At what biaxial strain in the (0001) plane does the mean nearest-neighbour distance of Al3In3As2N4 (P3m1) come to 2.115 Å, within 0.001 Å? To answer this, we ran calculations with PBEsol in VASP at a sequence of settings. Only the settings -1.5, -0.75, 0, +0.75 and +1.5 % were available for runs, and no values between them have been computed.

Our starting point was −1.5 %, where the calculation gave 2.105 Å. The value obtained so far was too low, and since stretching a crystal usually moves its atoms apart, the search moved to −0.75 %, which gave 2.111 Å. A linear estimate from the latest two points places the target at roughly −0.25 %, and the run at the nearest setting, 0 %, returned 2.115 Å. That is close enough to the target of 2.115 Å, and no further runs were needed.

The following table gathers the runs covered so far and keeps them in the order in which they were done.

```
strain (%)	mean nearest-neighbour distance (Å)
-1.5	2.105
-0.75	2.111
0	2.115
```